Finding the biaxial strain in its plane that gives WMoS4 (single layer) a chosen minimum direct gap

The goal is a minimum direct gap of 1.63 eV for WMoS4 (single layer), with a tolerance of 0.01 eV. We vary the biaxial strain in its plane and calculate each case with PBE in GPAW 26.7.0. Not every setting can be computed. The runs are limited to -1.5, -0.75, 0, +0.75 and +1.5 %.

The first run, at 0 %, gives 1.70 eV.
Too high. Since one run gives no direction, the next run is at +1.5 %, and it yields 1.55 eV.
The last two runs define a straight line. It meets the target at about +0.70 %, so we take the nearest setting, +0.75 %. The result is 1.63 eV.
We are now within the tolerance, and the search is complete.

The runs described so far are gathered below. Each row is one run, listed in the order in which it was made.

```json
[
  {"strain (%)": 0, "minimum direct gap (eV)": 1.70},
  {"strain (%)": 1.5, "minimum direct gap (eV)": 1.55},
  {"strain (%)": 0.75, "minimum direct gap (eV)": 1.63}
]
```